Which of 13 films that contain indium has a surface energy of 0.68 J/m², within 0.08 J/m²? The surface energy is calculated for one candidate at a time with PBEsol in VASP 6.6.1. The table lists the mean nearest-neighbour distance of each candidate, taken from earlier calculations.

| candidate | crystal structure | film | mean nearest-neighbour distance (Å) |
|---|---|---|---|
| Sc3InN4(11-20) | R-3m | 4.8 Å | 2.174 |
| YSc2InN4(010) | C2/m | 8.2 Å | 2.151 |
| Sc2Al3InN6(10-10) | P31m | 14.8 Å | 1.923 |
| AlGaInN3(001) | P2_1 | 4.9 Å | 1.869 |
| Al3In2AsP4(100) | Imm2 | 4.0 Å | 2.355 |
| InNi2Sb(100) | Pmn2_1 | 3.8 Å | 2.490 |
| Ga2InB2P5(100) | I-4m2 | 5.4 Å | 2.146 |
| ZnIn2Se4(101) | I-42m | 5.1 Å | 2.516 |
| Al3GaInP5(11-20) | R3m | 5.9 Å | 2.358 |
| Ga2In3SbAs4(100) | Imm2 | 4.2 Å | 2.510 |
| In4AuPdSb4(010) | C222 | 5.9 Å | 2.782 |
| InS(010) | Pnnm | 21.4 Å | 2.543 |
| Ga2In3As2P3(11-20) | R3m | 6.1 Å | 2.444 |

Among films that contain indium, a larger mean nearest-neighbour distance has mostly gone with a lower surface energy in earlier results, and the search uses this.

For ZnIn2Se4(101), the first candidate, the calculated surface energy is 0.35 J/m². To raise the value, the next choice has a smaller mean nearest-neighbour distance: Ga2In3As2P3(11-20), with 2.444 Å, giving 0.68 J/m². This crystal is the one that was looked for, so the search ends after two runs.